Calculations with r2SCAN in GPAW serve to find the biaxial strain in the (001) plane at which the minimum direct gap of GeSnSeS3 (Ima2) equals 0.543 eV within 0.010 eV. Calculations are available only at -1.5, 0, +1.5 and +3 %.

A first calculation at 0 % gives 0.483 eV. The value falls short of the target, and the way to go is not yet known. A run at +1.5 % gives 0.406 eV. A straight line through the last two runs reaches the target at about -1.2 %. The nearest available setting, -1.5 %, gives 0.538 eV. This is close enough to the target, and three runs suffice.